Using LDA in CP2K 2026.2, we determined the pressure required for the volume per atom of AlGa3In2P6 (Cm) to equal 19.598 Å³ within 0.090 Å³. Runs are available at 0, 3, 6 and 9 GPa and at no other settings.

At 9 GPa, the initial run gave a value of 17.816 Å³. The value obtained so far was too low. Since pressure lowers the volume per atom, the next run used 6 GPa, which gave 18.331 Å³. A straight line through the last two points reaches the target at about -1.4 GPa. The nearest available setting is 0 GPa, which gave 19.598 Å³. The result is within the tolerance, and no further runs were needed. In total the search took three runs.